Calculations with SCAN in VASP 6.6.1 are used to locate the share of In replaced by Al at which the density of states near the Fermi level of GaIn2Te3 (C2/m) equals 0.331 states/eV per atom to within 0.004 states/eV per atom. Lattice parameters and atomic positions were fixed at the values from an r2SCAN relaxation. Runs are available only at 0, 25, 50, 75 and 100 %.

The first run, at 100 %, gives 0.314 states/eV per atom. With the first run at an end of the range and its result too low, the remaining candidates lie on one side. 50 % is run next and gives 0.353 states/eV per atom.

The last two results, joined by a straight line, point to about 78 %. We run the nearest available setting, 75 %, and obtain 0.331 states/eV per atom. This is within the tolerance, and the search ends.